We want to find the pressure at which CuBiH4 (Cmmm) attains a lattice parameter a of 6.0127 Å, to within 0.0100 Å. This is done with a series of calculations using PBE+D3(BJ) in VASP. In answering it, we can draw only on calculations at 0, 1, 2, 3 and 4 GPa, the settings at which runs are possible.

A first calculation at 0 GPa returns 6.2579 Å.

The result up to this point is too high. It is known that pressure usually shortens the lattice parameters, so the setting has to be shifted accordingly, and with 2 GPa the calculation gives 6.1292 Å.

If the last two results are joined by a straight line, the target falls at about 3.8 GPa. The closest setting on offer is 4 GPa, which gives 6.0106 Å.

That is within the tolerance around the target of 6.0127 Å, which brings the search to an end.